## Target in-plane stress of SiC (P6_3mc): scan over biaxial strain in the (10-10) plane

The task was to find the biaxial strain in the (10-10) plane at which the in-plane stress of SiC (P6_3mc) reached 2.809 GPa, within 0.600 GPa. This was answered with calculations using Tersoff in LAMMPS. The available settings were -1, -0.5, +0.5 and +1 %, and no runs were made at other values.

The search began with a run at +1 % and a result of 5.543 GPa. The value at that point was too high. Since more stretching needs more tensile stress, the next run used −0.5 %, which gave −2.939 GPa.

A straight line through the last two runs reached the target at about +0.52 %. The nearest available setting was +0.5 %, which gave 2.827 GPa. This was within the tolerance, and the search ended there.

All runs made so far are collected in the following table in the order they were carried out.

```
strain (%),in-plane stress (GPa)
1,5.543
-0.5,-2.939
0.5,2.827
```